The question addressed is which biaxial strain in the (001) plane brings the minimum direct gap of Cs2IBrO6 (Cm) to 4.93 eV, within 0.01 eV. Answers are obtained from PBE0@PBE calculations carried out in GPAW. The calculations were performed on structures that had been relaxed with PBEsol beforehand. Within this study, a crystal can be evaluated at -3, -2, -1 and 0 % only.

Starting at 0 %, one obtains 5.18 eV.
The first run lay at the limit of the available settings, and its value is too high. Of the settings left, -2 % is taken next. The result is 5.05 eV.
According to a linear estimate based on the last two runs, the target should be met at about -3.8 %. At -3 %, the nearest setting that can be used, the result is 4.93 eV.
This value satisfies the tolerance, and the search therefore ends.